There are 12 crystals of four elements to choose from, and the target is a formation energy of −0.430 eV/atom, within 0.100 eV/atom. Each candidate gets its own r2SCAN calculation in GPAW 26.7.0. As a starting point, here is the volume per atom of each candidate from earlier calculations.

```
candidate	volume per atom (Å³)
ZrTi2TaSi4 (Pmmm)	15.7
Cu2GeSnP4 (I-4)	19.9
ZrTiSn2O6 (P4/mmm)	13.1
ZrTiTa2Si4 (Pm)	15.6
ZrTi2Pb3O9 (Pmm2)	13.6
K3Mg2CdF9 (P-3m1)	13.9
HfNbSiC (R3m)	14.8
CsLiAu2Cl6 (I-4m2)	29.0
Ti4AlInN2 (P-3m1)	13.7
SrTiAl2O6 (I-42m)	10.0
HfNbCr2Mo4 (P4/mmm)	15.4
HfTi2SiO8 (Immm)	10.3
```

For crystals of four elements, earlier calculations suggest that the formation energy is mostly higher when the volume per atom is larger. The choice of candidates follows that trend.

Starting with Cu2GeSnP4, the calculation gives −0.064 eV/atom. Too high, then. Next is ZrTi2TaSi4, whose volume per atom of 15.7 Å³ is smaller, and it yields −0.442 eV/atom. That matches the target of −0.430 eV/atom, so this crystal is the one sought.